**Finding the strain along [010] under uniaxial stress at which Nb12Al3In (Pmmm) reaches a target transverse strain**

Calculations with PBEsol in VASP are used to find the strain along [010] under uniaxial stress at which the transverse strain of Nb12Al3In (Pmmm) equals −0.40 % within 0.05 %. Only the settings -1.5, -0.75, +0.75 and +1.5 % are available for calculation, and no values in between can be run.

The first run, at −0.75 %, gives 0.24 %. It is known that a crystal that is stretched in one direction usually shrinks across it. Because the current value is too high, the next run used +1.5 % and obtained −0.40 %. Since the result is within the tolerance, the search ends.